### Finding the thickness of a film with (311) faces that gives Li2O (antifluorite) a wanted minimum direct gap

We want the minimum direct gap of Li2O (antifluorite) to be 2.967 eV, within 0.004 eV, and vary the thickness of a film with (311) faces to get there. The calculations use PBEsol in the unnamed code. The available settings are 5.5, 9.7, 13.8 and 18 Å. Runs at other values are not possible.

At 18 Å the result is 2.976 eV. First run: extreme setting, value too high. Only the settings on one side remain, so 9.7 Å comes next. Result: 2.873 eV. Since the results at 9.7 Å and 18 Å bracket the target, we try 13.8 Å, which lies in between, and get 2.967 eV. This is within the tolerance, so the search stops here.